Calculations with VASP 6.6.1 at the r2SCAN level are used to find the share of As replaced by Sb at which Al5GaAs6 (Pmm2) has a formation energy of −0.304 eV/atom ± 0.020 eV/atom. No runs are provided outside the set 0, 33.3, 66.7, 83.3 and 100 %.

At 0 %, the first calculation yields −0.601 eV/atom. The search started at an end of the setting range. That run gave a value below the target, so the remaining candidates all lie on one side of it. 66.7 % is next and gives −0.348 eV/atom.

The last two runs, joined by a straight line, give an estimate of 78 %. At 83.3 %, the nearest setting available, the result is −0.297 eV/atom. This is within the tolerance, and the search ends.